Which of 16 crystals of two elements has a shear modulus of 29.69 GPa, within 3.00 GPa? We calculate the shear modulus one candidate at a time with PET-OMat-S in UPET 0.3.1. The table below lists the volume per atom for every candidate, taken from earlier calculations.

| candidate | volume per atom (Å³) |
|---|---|
| AlNi4 (I4/m) | 11.2 |
| NbC (zinc blende) | 14.4 |
| InPb (CsCl type) | 30.0 |
| In2Au (antifluorite) | 24.5 |
| YF3 (ReO3 type) | 20.9 |
| Si9C (Cm) | 18.0 |
| Si3Sb4 (P31c) | 30.2 |
| Co3Cu (P4/mmm) | 11.1 |
| Ac3Si (P6_3/mmc) | 34.2 |
| YB6 (Pm-3m) | 9.8 |
| TaGa3 (I4/mmm) | 16.0 |
| AgW3 (P2/m) | 16.4 |
| HgS (zinc blende) | 27.0 |
| Cr2Te3 (R-3) | 25.3 |
| Al7Ag (P-6m2) | 16.6 |
| Ni3Pb2 (R-3m) | 17.1 |

Earlier results give us a hint for crystals of two elements. Those whose volume per atom is larger mostly have a shear modulus that is lower, so we pick candidates with that in mind.

First up is YB6. Its shear modulus is 66.69 GPa. Too high. We move to YF3, whose volume per atom is larger at 20.9 Å³, and get 28.18 GPa. This is close enough, so the search ends with this crystal after two runs.